The objective was a minimum direct gap of 9.510 eV (tolerance 0.010 eV) for CO2 (P3_221), adjusted through the pressure. Runs were done in VASP 6.6.1 with G0W0@PBEsol. Structural relaxation had been done separately, with PBEsol. Runs were restricted to 0, 2.5, 5, 7.5 and 10 GPa.

The starting point was 10 GPa. The result was 9.569 eV. The initial setting was at one end of the range, and the result was too high. All remaining candidates lay on one side of it. The next run used 7.5 GPa and gave 9.503 eV. That value lay within the tolerance, and the search was closed.